### Finding the biaxial strain in the (0001) plane that gives MoN (NiAs type) the density we want

Our task is to find the biaxial strain in the (0001) plane at which MoN (NiAs type) has a density of 9.38 g/cm³, within 0.01 g/cm³. We shall do this by running PBEsol calculations in VASP. Only the following settings are available for the runs: -0.5, 0, +0.5 and +1 %.

We begin at +1 %, which gives 9.19 g/cm³. With the value currently too low, we can use the fact that stretching a crystal usually lowers its density. This points us to 0 %, which gives 9.32 g/cm³. A linear estimate from the last two runs points to about -0.46 %. The nearest setting we can use is -0.5 %, and it gives 9.38 g/cm³. This lies within the tolerance, so the search is finished after three runs.